The task is to identify which of 12 single layers has an ionisation energy of 6.4 eV, within 0.1 eV. The ionisation energy is calculated with TPSS in VASP 6.6.1, one candidate at a time. The crystal structures used in these calculations had previously been relaxed with PBE+D3(BJ).

Earlier calculations provide the band gap for every candidate, as given in the following table.

```
candidate,band gap (eV)
MoSe2,1.6
WSeS,1.7
SnS2,1.7
SnSeS,1.0
MnBi2Te4,0.8
AlCl3,5.9
Mg2SnBr6,3.0
WMoS4,1.8
CdMoTeO6,3.4
Bi2Se3,1.0
Bi2Te3,1.1
MoS2,1.8
```

Since earlier results for single layers show a higher ionisation energy mostly where the band gap is larger, the candidates are chosen with this in view.

For MoS2, the first candidate, the ionisation energy comes out as 6.0 eV. The value is below the target. A larger band gap is therefore sought, and Mg2SnBr6 (3.0 eV) is calculated next, giving 6.4 eV. The calculation for Mg2SnBr6 gives 6.4 eV, which meets the target. The search thus ends after two runs.